Using VASP and PBE+D3(BJ), a series of runs was performed on TiSnSe2S2 (P3m1) to locate the biaxial strain in the (0001) plane at which its volume per atom equals 21.435 Å³ within 0.050 Å³. The setting may take the values -3, -2, -1 and 0 % and no others.

A first calculation at 0 % gives a value of 22.043 Å³. The result up to this point is too high. Given that stretching a crystal usually gives it more volume, the setting -2 % is taken next, and it gives 21.436 Å³. This value meets the target within the tolerance, and the search is therefore complete.